The question here is the biaxial strain in the (001) plane at which the mean nearest-neighbour distance of In5BiSb4 (Imm2) comes to 2.868 Å, within 0.001 Å. It is answered by calculations with PET-OMat-S in UPET. Calculations can be done at -1.5, -0.75, 0, +0.75 and +1.5 % and at no other setting.

A first calculation at 0 % yields 2.880 Å.

It is known that stretching a crystal usually moves its atoms apart. With the current value too high, the search continues at -1.5 %, which yields 2.869 Å. With this value the target of 2.868 Å is met, and no further run is needed.